Which of 14 crystals of space group P-43m has a band gap of 0.815 eV, within 0.050 eV? The band gap is calculated for one candidate at a time with LDA in ABINIT.

Candidates and their volume per atom, from prior calculations:

| candidate | volume per atom (Å³) |
|---|---|
| ZnCd3Se4 | 25.630 |
| GaIn3Sb4 | 31.979 |
| AlIn3Sb4 | 32.124 |
| Ga4As3P | 21.333 |
| Ga3InP4 | 20.765 |
| In3BSb4 | 28.818 |
| Li4AlGa3C4 | 9.585 |
| In4BiP3 | 27.337 |
| Zn4Te3O | 22.166 |
| In4SbP3 | 26.729 |
| Si5C3 | 12.194 |
| In4AsP3 | 25.305 |
| Li4Al3GaC4 | 9.469 |
| Si3C5 | 8.933 |

In earlier results for crystals of space group P-43m, the band gap is mostly smaller when the volume per atom is larger. This is used to choose the next candidate.

1. Run 1 is In4AsP3. Its band gap is 0.336 eV.
2. Too low. The next choice is Ga3InP4, whose volume per atom is smaller at 20.765 Å³. It yields 1.186 eV.
3. Joining the last two results by a straight line, the target corresponds to a volume per atom near 22.747 Å³. Next is Zn4Te3O, at 22.166 Å³, giving 0.000 eV.
4. The straight line through the last two results reaches the target at a volume per atom of about 21.203 Å³, and Ga4As3P (21.333 Å³) is closest among those left. It gives 0.813 eV.

It matches the target of 0.815 eV. Search complete after four runs.